Target: a longitudinal speed of sound of 4.5 km/s within 0.1 km/s. Candidates: 10 crystals that contain nickel. Calculations: MACE-MPA-0, MACE, one at a time. Mean nearest-neighbour distance of the candidates, from earlier calculations:

| candidate | structure | mean nearest-neighbour distance (Å) |
|---|---|---|
| NiRhRu2 | P3m1 | 2.597 |
| Co3Ni | I4/mmm | 2.491 |
| CoNi2Pd | P3m1 | 2.503 |
| TiCdNiCu | P4mm | 2.608 |
| CrFe2Co2Ni7 | P-4m2 | 2.497 |
| Co2Ni2SiGe3 | Pm | 2.335 |
| NiAu2PdSn4 | P-3m1 | 2.702 |
| Co2Ni2RuSi10 | R3m | 2.330 |
| CoNiCu | C2 | 2.478 |
| Ni3SnBi | P-6m2 | 2.524 |

In earlier results for crystals that contain nickel, the longitudinal speed of sound is mostly lower where the mean nearest-neighbour distance is larger. This is used to select among the candidates. Run 1, NiRhRu2: 6.3 km/s. Since the last result is too high, the next candidate has a larger mean nearest-neighbour distance: NiAu2PdSn4, at 2.702 Å, giving 3.5 km/s. The result falls short of the target. Next: TiCdNiCu, whose mean nearest-neighbour distance is smaller (2.608 Å). Result: 4.5 km/s. The target is 4.5 km/s, and this crystal meets it. Total: three runs.